Among 11 crystals that contain hafnium, the one with a density of 8.5 g/cm³, within 0.2 g/cm³, is sought. The density is calculated with PBE in CP2K for one candidate at a time.

Known values of the mean atomic mass for the candidates are collected in the table below.

| candidate | structure | mean atomic mass (u) |
|---|---|---|
| Hf3Ge2PbC2 | Cmm2 | 113.99 |
| HfTi6TaSi8 | Pmm2 | 54.46 |
| HfTi2TaSi4Ge4 | C222 | 71.50 |
| HfTi3P3C | R3m | 53.38 |
| ZrHfGe2O8 | I-4m2 | 45.25 |
| HfTiN2 | P-6m2 | 63.59 |
| ZrHfO4 | R-3m | 55.62 |
| Hf4ZnPbC2 | P-6m2 | 126.32 |
| Hf2NbNiSi4 | Pm | 77.61 |
| ZrHfSi2S8 | I-4m2 | 48.53 |
| Hf2SN2 | P6_3/mmc | 83.41 |

Earlier results for crystals that contain hafnium show that those with a higher mean atomic mass mostly have a higher density. This is used to guide the choice of candidates.

The first candidate is Hf4ZnPbC2, for which a density of 12.1 g/cm³ is obtained. A lower mean atomic mass is sought in the next candidate because the last result lies above the target. This leads to Hf2SN2, with 83.41 u, which gives 9.8 g/cm³. From the last two results, a linear estimate points to a mean atomic mass of roughly 59.16 u. Among those left, ZrHfO4 is closest with 55.62 u. It returns 8.4 g/cm³. This crystal is therefore accepted as the one looked for, and the search is concluded.